**Picking out a crystal of wanted maximum zone-centre phonon frequency without LO shift from crystals of space group I4/mmm**

Among 11 crystals of space group I4/mmm, we look for a maximum zone-centre phonon frequency without LO shift of 187.81 cm⁻¹ within 20.00 cm⁻¹. Candidates are run one after another with MACE-MPA-0 in MACE.

Known values of the mean nearest-neighbour distance, taken from earlier calculations, are given for all candidates in the table.

\begin{tabular}{lr}
\hline
candidate & mean nearest-neighbour distance (Å) \\
\hline
BaBe2Sb2 & 2.75 \\
MoSn2 & 2.91 \\
Co3Ni & 2.49 \\
Nb8Sn & 2.85 \\
Ge4SnSe5 & 2.76 \\
SmMn2Si2 & 2.51 \\
Sr2Mg3As2O2 & 2.46 \\
Ni3Cu4 & 2.51 \\
Ga2BC2 & 1.72 \\
SrCaHf4Sn2O12 & 2.19 \\
V4Pd5 & 2.68 \\
\hline
\end{tabular}

For crystals of space group I4/mmm, earlier results mostly pair a larger mean nearest-neighbour distance with a lower maximum zone-centre phonon frequency without LO shift. Candidates are picked with this in mind.

1. First up is MoSn2: 136.20 cm⁻¹.
2. Below target, so we choose a smaller mean nearest-neighbour distance. Nb8Sn (2.85 Å) gives 206.71 cm⁻¹.

Target met: Nb8Sn yields 206.71 cm⁻¹, using two runs in total.